The minimum direct gap of CsInO2 (P6_3/mmc) depends on the pressure. We look for the pressure at which it equals 3.60 eV, within 0.04 eV. All runs use G0W0@PBE in VASP 6.6.1. Before these calculations, all structures had been relaxed with PBEsol. Runs are possible only at the settings 0, 4, 8 and 16 GPa.

We begin at 0 GPa. The result is 3.35 eV. A first result below the target at the outermost setting leaves only one direction open. The search therefore turns to 8 GPa and finds 3.79 eV. A linear estimate from the last two runs gives about 4.5 GPa. The nearest setting we can use is 4 GPa. There the value is 3.59 eV. This lies within the tolerance, so we are done.